We search 14 crystals of space group R3m for an elastic constant C33 of 106.6 GPa, within 10.0 GPa. The calculations use MACE-MPA-0 in MACE 0.3.16. One candidate is done at a time.

Each candidate has a known mean nearest-neighbour distance from earlier work. The values are these:

| candidate | mean nearest-neighbour distance (Å) |
|---|---|
| Zn4CdS5 | 2.37 |
| BSbAsP | 2.16 |
| BaZrHfSnO6 | 2.17 |
| Si9Sn | 2.39 |
| Al3CuAg | 2.69 |
| GaIn4As2P3 | 2.57 |
| BaHfSe2 | 2.72 |
| ZnAu2Sn2Pb | 2.82 |
| HfAlWC | 2.32 |
| AlAgTe2 | 2.66 |
| Hf2Ta3V2C7 | 2.20 |
| Si9Ge5 | 2.39 |
| HfWSiC | 2.28 |
| NaAgO | 2.37 |

In crystals of space group R3m, the elastic constant C33 is mostly lower where the mean nearest-neighbour distance is larger. Earlier results show this, and we use it to choose. For HfWSiC, the first candidate, the calculation gives 175.2 GPa. Too high. Next comes a crystal with a larger mean nearest-neighbour distance, Si9Sn (2.39 Å). Result: 159.6 GPa. From the last two results, a straight line gives a mean nearest-neighbour distance of about 2.76 Å. The candidate BaHfSe2, at 2.72 Å, is nearest. It gives 77.4 GPa. The last two results define a straight line. It meets the target near a mean nearest-neighbour distance of 2.60 Å. Closest left: GaIn4As2P3, at 2.57 Å, giving 112.0 GPa. This crystal matches the target 106.6 GPa. The search stops after four runs.